### Finding the pressure that gives Si5SnC4 (R3m) the wanted density

We want the pressure at which Si5SnC4 (R3m) has a density of 3.813 g/cm³, within 0.007 g/cm³. The calculations for this are done with rev-vdW-DF2 in VASP 6.6.1. Only the settings 0, 1.5, 3 and 4.5 GPa can be used for the runs, so we have to pick from this list.

We start at 3 GPa and get 3.912 g/cm³. The value so far is too high. Since pressure raises the density, the next run uses 1.5 GPa, and it gives 3.867 g/cm³. A linear estimate based on the last two runs points to about -0.3 GPa. At 0 GPa, the nearest available setting, the result is 3.813 g/cm³. This result is within the tolerance, and we are done after three runs.